# A survey of crystals that contain arsenic for a prescribed band gap

Which of 13 crystals that contain arsenic has a band gap of 0.31 eV, to within 0.06 eV? To answer this, the band gap is calculated with r2SCAN in VASP 6.6.1 for one candidate at a time. The formation energy of each candidate is known from earlier calculations and is listed below.

```
candidate	formation energy (eV/atom)
InIrAs (half-Heusler)	-0.13
Al2GaB3As6 (P3m1)	-0.09
BaCd2As2 (P-3m1)	-0.80
Al6GaSbAs6 (Cm)	-0.54
Al8As5P3 (P2)	-0.67
GaIn2AsP2 (Cm)	-0.39
Al2B6AsP7 (P3m1)	-0.26
CuGeAsSe (R3m)	-0.20
Ga7Sb6As (R3m)	-0.25
Cu4SnAs4 (P-43m)	0.14
AlGa2In3As6 (P1)	-0.44
LiLaCdSbAs (Pmmm)	-0.78
Ga2SbAs (Pmm2)	-0.31
```

In earlier results for crystals that contain arsenic, the formation energy and the band gap mostly move in opposite directions, those with a higher formation energy having a smaller band gap. This serves as a guide to the choice.

1. Ga7Sb6As is calculated first and gives 0.00 eV.
2. This result is too low, so a crystal with a lower formation energy is taken next: GaIn2AsP2, with a formation energy of -0.39 eV/atom. It gives 0.85 eV.
3. The last two results, joined by a straight line, point to a formation energy of about -0.30 eV/atom. This is best matched among the remaining candidates by Ga2SbAs (-0.31 eV/atom), for which the value is 0.33 eV.

With this value, the crystal meets the target of 0.31 eV and the search is complete after three runs.